### Crystals that contain silicon screened for a wanted minimum direct gap

Which of 9 crystals that contain silicon has a minimum direct gap of 4.149 eV, within 0.100 eV? We calculated the minimum direct gap with PBEsol in SIESTA 5.4.2, one candidate at a time. The crystal structures had been relaxed beforehand with PBE.

For each candidate, the table gives the known mean atomic mass.

| candidate | structure | mean atomic mass (u) |
|---|---|---|
| LuScSi2O7 | C2 | 35 |
| ZnSiH6 | Imma | 12 |
| Si6SnC7 | R3m | 27 |
| SiGe | Cm | 50 |
| Zn4SiGe3N8 | P1 | 39 |
| Si2SnO6 | C222 | 30 |
| Al2SiGeO7 | Cm | 24 |
| Cd2SiO4 | I-42d | 45 |
| Mg2SiO4 | I-42d | 20 |

We guided the choice by a trend seen in earlier results for crystals that contain silicon. Those with a higher mean atomic mass mostly show a smaller minimum direct gap.

SiGe was calculated first. It gives 0.861 eV.

To raise the result, we chose Mg2SiO4, whose mean atomic mass is lower (20 u). This gives 4.085 eV.

Its value matches 4.149 eV within the tolerance, so this crystal is the one we looked for.